Steering the volume per atom of Li (R-3m) with the strain along [0001] under uniaxial stress

This search looks for the strain along [0001] under uniaxial stress that gives Li (R-3m) a volume per atom of 19.431 Å³, within 0.020 Å³. Each run is a calculation with BLYP in SIESTA. The calculations could be run only at -1, 0, +1 and +2 %.

The first run, at +2 %, gives 19.787 Å³. A known effect guides the next step: stretching a crystal usually gives it more volume. The value so far is too high. So the search moves to +1 %. That run gives 19.652 Å³. Drawing a straight line through the last two results points to about -0.6 %. The closest setting we can use is -1 %. It gives 19.418 Å³. That is within the tolerance, so the search ends here.

All of the calculations described so far appear below. They are listed in the order they were run.

```
strain (%),volume per atom (Å³)
2,19.787
1,19.652
-1,19.418
```